Which of 10 films that contain sulfur has an ionisation energy of 4.89 eV, to within 0.07 eV? To answer this, the ionisation energy is calculated for individual candidates in turn, using HSE06 in VASP. Structural relaxation was carried out in advance with PBE, not with the method used for the values reported here.

Values of the band gap from earlier calculations are available for all candidates and are tabulated below.

| candidate | crystal structure | film | band gap (eV) |
|---|---|---|---|
| Pb3TeSeS(11-20) | P3m1 | 4.4 Å | 2.2 |
| Li2Ga2Se3S(11-20) | – | 8 Å, S at the surface | 2.4 |
| Na2S(010) | Pnma | 10.8 Å | 2.7 |
| CsGaS2(001) | C2/c | 5.5 Å | 3.8 |
| NaBiS2(11-20) | R-3m | 6.1 Å | 1.0 |
| Ge2TeS(010) | Cm | 12.1 Å | 1.4 |
| PbS(001) | rock salt | 12.0 Å | 1.9 |
| ScAgS2(11-20) | R3m | 5.6 Å | 2.8 |
| NaS(10-10) | P-62m | 17.7 Å | 1.5 |
| CdSO4(100) | Pmn2_1 | 13.2 Å | 4.6 |

For films that contain sulfur, earlier results indicate that the ionisation energy is mostly higher where the band gap is larger. This trend is used to select the next candidate. Starting with Li2Ga2Se3S(11-20), the calculation yields an ionisation energy of 6.41 eV. The result lies above the target, so NaBiS2(11-20) is taken next because of its smaller band gap of 1.0 eV. It gives 4.91 eV. This is the crystal that was sought, and the search ends.